There are 12 crystals that contain indium to choose from. We look for one with a maximum zone-centre phonon frequency without LO shift of 984.6 cm⁻¹, within 20.0 cm⁻¹. The maximum zone-centre phonon frequency without LO shift is calculated with PBEsol in the unnamed code, one candidate at a time.

We start from known values. The table shows the mean nearest-neighbour distance of each candidate, taken from earlier calculations.

<table>
<tr><th>candidate</th><th>structure</th><th>mean nearest-neighbour distance (Å)</th></tr>
<tr><td>TaInN2</td><td>P3m1</td><td>2.008</td></tr>
<tr><td>InCuAu2Sn2</td><td>Immm</td><td>2.768</td></tr>
<tr><td>Al3InN4</td><td>Amm2</td><td>1.921</td></tr>
<tr><td>Al2InSbP2</td><td>P3m1</td><td>2.430</td></tr>
<tr><td>Al2Ga3InSb6</td><td>Cm</td><td>2.663</td></tr>
<tr><td>La2InSi</td><td>Amm2</td><td>2.960</td></tr>
<tr><td>In2Au</td><td>antifluorite</td><td>2.829</td></tr>
<tr><td>AlGaIn2Sb4</td><td>R3m</td><td>2.699</td></tr>
<tr><td>GaIn3Te4</td><td>P-1</td><td>3.005</td></tr>
<tr><td>In2Ge2O7</td><td>C2/m</td><td>1.823</td></tr>
<tr><td>InTlS2</td><td>I4/mcm</td><td>2.698</td></tr>
<tr><td>Al3InP4</td><td>Pmm2</td><td>2.385</td></tr>
</table>

Earlier results for crystals that contain indium show a trend. Those with a larger mean nearest-neighbour distance mostly have a lower maximum zone-centre phonon frequency without LO shift. We use this to choose the next candidate.

Al2Ga3InSb6 is calculated first. Its maximum zone-centre phonon frequency without LO shift is 311.6 cm⁻¹. We are below the target. Next is In2Ge2O7, with a smaller mean nearest-neighbour distance of 1.823 Å. Its result is 979.2 cm⁻¹. The result is close enough to the target. This crystal is the answer.